Target: a volume per atom of 14.04 Å³ ± 0.05 Å³ for MnAl2CoPt4 (R-3m). The setting varied is pressure, and each run is a PET-OMat-S calculation in UPET. The available settings are limited to 0, 5, 10 and 15 GPa.

The first run, at 0 GPa, gives 14.45 Å³.

The value so far is too high. Since pressure lowers the volume per atom, the next run used 5 GPa, which gave 14.07 Å³. This is within the tolerance of the target, so the search ends here.